## Screening crystals of space group Imm2 for a target value of estimated Vickers hardness

This section follows a search among 14 crystals of space group Imm2 for an estimated Vickers hardness of 7.68 GPa, within 0.30 GPa, in which the candidates are calculated one at a time with PET-OMAD-S in UPET. Previous calculations have already established the mean nearest-neighbour distance of the candidates, and these values are listed here.

\begin{tabular}{lr}
\hline
candidate & mean nearest-neighbour distance (Å) \\
\hline
Ga2InAs3 & 2.4796 \\
Si5Sn & 2.3841 \\
Al4GaIn2N7 & 1.9337 \\
Si9Ge & 2.3545 \\
Al3SbAs2 & 2.4912 \\
Si7Ge3 & 2.3604 \\
AlIn2Sb3 & 2.7168 \\
GaIn2AsN2 & 2.1642 \\
Si9C & 2.1730 \\
Si3Ge2Sn & 2.4288 \\
Al2BAs2P & 2.1855 \\
GaB2N3 & 1.6197 \\
AlGa2As2P & 2.3915 \\
Ga2In3As4P & 2.5274 \\
\hline
\end{tabular}

Earlier results for crystals of space group Imm2 show that those with a larger mean nearest-neighbour distance mostly have a lower estimated Vickers hardness. This guides the choice among the candidates.

A first calculation, for Ga2InAs3, gives 4.58 GPa. This is too low, so a crystal with a smaller mean nearest-neighbour distance comes next: Si7Ge3, whose mean nearest-neighbour distance is 2.3604 Å. It gives 7.14 GPa. A straight line through the last two results puts the target at a mean nearest-neighbour distance of about 2.3353 Å. Of the candidates left, Si9Ge comes nearest, with 2.3545 Å, and it gives 7.45 GPa. That agrees with 7.68 GPa within the tolerance, so this crystal is the one we were looking for.